A crystal with an effective hole mass of 2.16 mₑ, within 0.04 mₑ, was sought among 10 crystals of space group Imma. The effective hole mass was calculated for one candidate after another with PBEsol in VASP 6.6.1.

The table below gives the minimum direct gap for each candidate, as obtained in earlier calculations.

| candidate | minimum direct gap (eV) |
|---|---|
| GaBiO3 | 1.795 |
| Si2GeN4 | 1.836 |
| Sc2AlInN4 | 0.938 |
| SrZrO3 | 3.654 |
| YAlS3 | 1.162 |
| AlInO3 | 1.894 |
| ScZnAlO4 | 3.332 |
| MgAlInO4 | 2.633 |
| SrTiO3 | 1.915 |
| SrHfO3 | 4.064 |

For crystals of space group Imma, a larger minimum direct gap has been found in earlier results to go mostly with a larger effective hole mass. The choice was guided by this.

The first calculation was done for Si2GeN4 and gave an effective hole mass of 0.69 mₑ.

Too low, so the search moved to a larger minimum direct gap, choosing SrZrO3 at 3.654 eV. It gave 1.19 mₑ.

To bring the result up, SrHfO3 was taken next, as its minimum direct gap of 4.064 eV is larger. It gave 2.16 mₑ.

The tolerance is met, so this is the crystal that was being looked for.